Among 14 crystals that contain silver, we look for a crystal whose maximum zone-centre phonon frequency without LO shift equals 146.3 cm⁻¹ within 7.0 cm⁻¹. Each candidate is calculated in turn with PET-OMat-S in UPET. The table below lists the mean nearest-neighbour distance of each candidate from earlier calculations.

| candidate | structure | mean nearest-neighbour distance (Å) |
|---|---|---|
| NiAg | WC type | 2.72 |
| CrFeCoAg | F-43m | 2.63 |
| Sc2AlAg5 | R-3m | 2.83 |
| K5AgTe3 | P-62m | 3.18 |
| La2AgAuSb4 | P-4m2 | 3.06 |
| Cu2Ag | cubic Laves | 2.60 |
| AlGaAg2Te4 | Pc | 2.70 |
| CoCu5AgPt | Pmm2 | 2.56 |
| In3AgAs2Te2 | P-4m2 | 2.73 |
| AgMo | R-3m | 2.78 |
| TiGa2Ag | P4/mmm | 2.82 |
| TiAgRu2 | I-4m2 | 2.74 |
| CeAg2As2 | P-3m1 | 2.74 |
| Ag3PbP7 | P2_1/m | 2.33 |

In earlier results for crystals that contain silver, the maximum zone-centre phonon frequency without LO shift is mostly lower where the mean nearest-neighbour distance is larger. This guides which candidate we examine next.

We start with In3AgAs2Te2, whose maximum zone-centre phonon frequency without LO shift comes out at 198.4 cm⁻¹. Since the result is too high, the next candidate has a larger mean nearest-neighbour distance. For Sc2AlAg5 (2.83 Å), we obtain 209.6 cm⁻¹. The result for Sc2AlAg5 moves away from the target, against the rule of thumb, so mean nearest-neighbour distance alone does not determine the outcome. We continue the search. Since the result is too high, the next candidate has a larger mean nearest-neighbour distance. For La2AgAuSb4 (3.06 Å), we obtain 146.2 cm⁻¹. This crystal meets the requirement, and no further candidates need checking.